# Selecting among crystals of space group Cm a crystal with a prescribed formation energy

Among 11 crystals of space group Cm, one is sought whose formation energy equals -0.4928 eV/atom within 0.0600 eV/atom. The candidates are calculated one after the other with PBEsol in SIESTA 5.4.2. The values of volume per atom from earlier calculations are collected in the following table.

| candidate | volume per atom (Å³) |
|---|---|
| BaSrHN | 20.6 |
| Ga3InAsPN2 | 17.2 |
| ZnCdSn4O6 | 17.4 |
| YSc3InN5 | 12.2 |
| Cs2IBrO6 | 18.6 |
| InSbTe2S | 28.1 |
| ZrSiGe2 | 19.8 |
| In4BiSb3 | 35.9 |
| Cu2GeSe3 | 22.2 |
| Ge2SnSe3 | 24.4 |
| Sc2AlInN4 | 10.9 |

Earlier results for crystals of space group Cm show that those with a larger volume per atom mostly have a higher formation energy. This guides the choice of candidates.

The search begins with Cu2GeSe3. Its formation energy is calculated to be -0.0845 eV/atom. The result lies above the target. The next choice is therefore Ga3InAsPN2, whose volume per atom of 17.2 Å³ is smaller. Its result is -0.2848 eV/atom. The last two results suggest, by a linear estimate, a volume per atom of about 12.0 Å³. YSc3InN5 is closest among those left, at 12.2 Å³. It yields -1.7745 eV/atom. Since the required volume per atom should lie between 12.2 Å³ and 17.2 Å³, as the results and the guiding rule indicate, and since no untried candidate has a volume per atom in that interval, the search closes without a result. The closest value found was Ga3InAsPN2's, -0.2848 eV/atom.